Among 10 crystals that contain manganese, I wanted to find one with a volume per atom of 7.59 Å³, allowing 0.20 Å³. Rather than calculating all of them, I computed the volume per atom with SevenNet-l3i5 in SevenNet 0.13.0 for one candidate after another. For each candidate the mean atomic mass is already known. It is listed in the following table.

```
candidate   structure  mean atomic mass (u)
Mn2GaAg4Si       R-3m                  79.9
Mn6GaAuC2      P4/mmm                  62.0
MnGa2FeF10       C2/m                  31.4
MnB2             R-3m                  25.5
MnFeNi           I4mm                  56.5
Mn2InB2          Cmmm                  49.3
MnAl4Co2Ni       Pmmm                  42.4
MnFe2Ni9        P-3m1                  57.9
Hf2MnCo       Heusler                 117.7
Mn6PdRuN2      P4/mmm                  56.5
```

Among crystals that contain manganese, a higher mean atomic mass has mostly gone together with a larger volume per atom in earlier results, and I let this guide my choice.

The first candidate is Mn2GaAg4Si, with a volume per atom of 16.57 Å³.

The result is above the target. Moving to a lower mean atomic mass, I took MnB2, at 25.5 u, which gives 7.55 Å³.

The search is over: this is the crystal that meets the target of 7.59 Å³.